Search for the pressure that gives HfO2 (P2_1/c) a target minimum direct gap

The question is at which pressure the minimum direct gap of HfO2 (P2_1/c) reaches 6.49 eV, within 0.03 eV. Calculations with HSE06@PBE in GPAW 26.7.0 answer it. The calculations used structures relaxed earlier with PBEsol. Calculations can be performed at 0, 3, 6 and 12 GPa and at no other setting.

A first run at 0 GPa gives 5.97 eV.

The first run used a setting at one end of the range. Its result was too low. Only settings on one side now remain. The next run uses 3 GPa. It gives 6.05 eV.

The last step went the right way but not far enough. The next run is at 6 GPa, further on. It gives 6.21 eV.

A linear estimate from the last two runs gives about 11.2 GPa. The closest setting available is 12 GPa. The run there gives 6.48 eV.

The condition is fulfilled. No further runs are needed.